Search over pressure for SrO (rock salt): the minimum direct gap should come to 3.235 eV within 0.010 eV. Calculations: PBEsol, Elk. Structures were relaxed beforehand with r2SCAN. Only the settings 0, 5, 10 and 20 GPa are open for runs.

Initial setting 0 GPa gives 3.303 eV. With the first run at one end of the range and its value too high, there is only one direction left to search. 5 GPa comes next and yields 3.235 eV. This is within the tolerance, so the search ends.